### Selecting a crystal with a target formation energy from crystals of three elements

Calculations with LDA in Quantum ESPRESSO are used to search 15 crystals of three elements for one whose formation energy comes to -1.52 eV/atom, allowing a deviation of 0.10 eV/atom, with one candidate calculated at a time.

Earlier calculations have already provided the mean nearest-neighbour distance for every candidate, and these values are collected below.

<table>
<tr><th>candidate</th><th>structure</th><th>mean nearest-neighbour distance (Å)</th></tr>
<tr><td>NbW2Mo3</td><td>C2/m</td><td>2.7019</td></tr>
<tr><td>NbIrRu2</td><td>P4/mmm</td><td>2.7128</td></tr>
<tr><td>KInTe2</td><td>I4/mcm</td><td>2.9891</td></tr>
<tr><td>BaCd3F8</td><td>Pm-3m</td><td>2.3550</td></tr>
<tr><td>BaFe2Se3</td><td>Cmcm</td><td>2.4087</td></tr>
<tr><td>LiSi2N3</td><td>Cmc2_1</td><td>1.7584</td></tr>
<tr><td>Zr4ZnPt</td><td>C2/m</td><td>2.8379</td></tr>
<tr><td>AlWS4</td><td>Cmmm</td><td>2.3293</td></tr>
<tr><td>CdGeP2</td><td>I-42d</td><td>2.3674</td></tr>
<tr><td>Al2CS</td><td>P3m1</td><td>2.0184</td></tr>
<tr><td>MgSiO3</td><td>C2/c</td><td>1.6889</td></tr>
<tr><td>ZrTiN</td><td>Pmn2_1</td><td>2.1143</td></tr>
<tr><td>Sc4CuAg3</td><td>Im-3m</td><td>2.8579</td></tr>
<tr><td>Zr5Hf3N8</td><td>P3m1</td><td>2.2464</td></tr>
<tr><td>CdCuO2</td><td>P3m1</td><td>1.9757</td></tr>
</table>

For crystals of three elements, earlier results indicate that a larger mean nearest-neighbour distance mostly comes with a higher formation energy. This relation is used to direct the search.

Starting with CdGeP2, the calculation gives a formation energy of -0.09 eV/atom. Because the value exceeds the target, LiSi2N3 is tried next, since its mean nearest-neighbour distance of 1.7584 Å is smaller. It returns -1.50 eV/atom. With this result, the crystal in question is identified as the one that was sought, after two runs in total.